Using GPAW and HSE06@PBE, the band gap of 12 crystals of space group Cm is calculated candidate by candidate until one reaches 1.39 eV within 0.07 eV. The crystal structures used here had previously been relaxed with PBE. The table gives the known mean atomic mass of the candidates.

| candidate | mean atomic mass (u) |
|---|---|
| SiGe3 | 61.5 |
| Al2GaN3 | 27.6 |
| Cd5Te3Se2 | 110.3 |
| Zn3AlGa2Tl3O12 | 55.6 |
| Tl6SbPO6 | 105.4 |
| Al4In3As6P | 66.6 |
| MgIn2Cd2SiO8 | 45.3 |
| ZnCdSnPb2Se5 | 110.6 |
| Al3GaIn4N8 | 45.1 |
| Zn4Te2SeS | 78.5 |
| AlGa7As5P3 | 61.4 |
| Mg2ZnSi3N6 | 23.5 |

To guide the choice, we use a trend from earlier results for crystals of space group Cm: those with a higher mean atomic mass mostly have a smaller band gap.

A first calculation on AlGa7As5P3 returns 1.50 eV.

To bring the value down, Al4In3As6P is calculated (mean atomic mass 66.6 u, higher): 1.42 eV.

This is the crystal we were looking for, so the search ends.